The aim is to find the thickness of a film with (100) faces at which ZnGeN2 (Pna2_1) has an ionisation energy of 5.58 eV, to within 0.01 eV. The runs use PBEsol in VASP. The settings available for the runs are 5.5, 8.2, 10.9 and 13.6 Å, and no others.

The search opens with a run at 10.9 Å, which gives 5.55 eV. Since the value is too low and one run cannot tell the direction, we also run at 8.2 Å. The result is 5.58 eV. That result is close enough to the target of 5.58 eV, and we stop after two runs.